Target for Ga8As7P (Cm): a lattice parameter a of 13.165 Å, within 0.020 Å. I change the share of Ga replaced by Al and calculate each setting with GFN1-xTB in tblite. For this, I am restricted to runs at 0, 25, 62.5 and 75 %.

Starting at 0 %, I get 13.496 Å. My starting point was already at the end of the range, and the result there was too high. That leaves only one direction to go, so the next run was 62.5 %, which gave 13.209 Å. Drawing a straight line through the last two points puts the target near 72 %. At 75 %, the nearest available, the result is 13.167 Å. Close enough to 13.165 Å. Search done.